Which of the 11 crystals that contain gallium has a transverse speed of sound of 3.47 km/s, within 0.09 km/s, is found by calculating candidates in turn with PET-OMAD-S in UPET 0.3.1. Previous calculations provide the mean nearest-neighbour distance of all candidates. They are collected in the following table.

```
candidate       structure  mean nearest-neighbour distance (Å)
AlGaIn3Sb5             Pm                                 2.72
Zr2GaBi              Amm2                                 2.76
Ga3InB2As6           P3m1                                 2.28
GaN             rock salt                                 2.11
Al3Ga6In2SbP12         C2                                 2.38
Ga3Cu2              P-3m1                                 2.47
Sc3GaInN5             R3m                                 2.21
AlGa3Bi2As2          Cmm2                                 2.55
Ga2CS                 R3m                                 2.06
SrGa2P2          P6_3/mmc                                 2.55
Ti6GaSiB              P-6                                 2.48
```

Earlier results for crystals that contain gallium show that those with a larger mean nearest-neighbour distance mostly have a lower transverse speed of sound. This guides the choice of the next candidate.

We start with Zr2GaBi. The result is 2.01 km/s. Too low. Next is a crystal with a smaller mean nearest-neighbour distance, namely Ga3Cu2 (2.47 Å), which gives 1.20 km/s. For Ga3Cu2, the value moved away from the target. This shows that the mean nearest-neighbour distance is not the only factor. We continue. To raise the result, Ga2CS is taken next, with a smaller mean nearest-neighbour distance of 2.06 Å. It gives 3.44 km/s. The tolerance is met, and the search ends with this crystal.